# Finding the share of P replaced by As that gives ZnSiP2 (I-42d) a wanted density

Our aim is to tune the share of P replaced by As until the density of ZnSiP2 (I-42d) equals 4.07 g/cm³ within 0.06 g/cm³, with every step computed using mBEEF in VASP. The calculations, however, can only be carried out at 0, 50, 75 and 100 %, and at no other settings.

A first calculation at 75 % returns 4.40 g/cm³. This is too high, and a single run does not tell us which way to move, so a second run is made at 100 %. It gives 4.69 g/cm³. A straight line through the last two runs reaches the target at about 47 %. The nearest available setting is 50 %, and there the result is 4.11 g/cm³. The result is close enough to the target value of 4.07 g/cm³ to fall within the tolerance, and the search is complete after three runs.